Looking for the right transverse speed of sound among crystals that contain phosphorus

We are looking for a crystal with a transverse speed of sound of 2.91 km/s, within 0.07 km/s, among 9 crystals that contain phosphorus. The transverse speed of sound of each candidate is calculated with MACE-MPA-0 in MACE, one by one.

From previous calculations, the candidates have these values of volume per atom:

```
candidate    structure  volume per atom (Å³)
BaAl2P2       P6_3/mmc                24.278
Ta3Nb3As2P4         Cm                16.163
Ga4SbAsP2           Cm                23.638
SrLiIn3P4        P-43m                26.761
Nb2AsP              Cc                16.454
GaIn2Sb2P         Imm2                30.498
Y2Sc2AlInP6       P2/m                20.386
In4SbP2N           R3m                25.759
WPO5            P4/nmm                12.121
```

Among crystals that contain phosphorus, a larger volume per atom has mostly gone together with a lower transverse speed of sound in earlier results. That helps decide which candidate to try. SrLiIn3P4 goes first, and its transverse speed of sound comes out at 1.89 km/s. That is too low, so the next pick has a smaller volume per atom: Nb2AsP, at 16.454 Å³. It gives 3.73 km/s. A linear estimate from the last two results points to a volume per atom near 21.047 Å³. Of those still untested, Y2Sc2AlInP6 is closest at 20.386 Å³, and it comes out at 2.94 km/s. So this is the crystal we set out to find, and it took three runs to get there.